Using PBEsol in Quantum ESPRESSO, we search for the thickness of a film with (001) faces that gives KF (rock salt) an electron affinity of 0.83 eV, within 0.01 eV. The settings available for the runs were 5.3, 10.6, 15.9 and 21.2 Å, and no others.

The search begins at 10.6 Å, with a result of 0.77 eV. This is too low, but a single point does not show the direction, so we make a second run at 15.9 Å. The result is 0.75 eV. The last step went the wrong way, so we go to the other side, to 5.3 Å. It gives 0.83 eV. That is close enough to the target of 0.83 eV, and the search stops after three runs.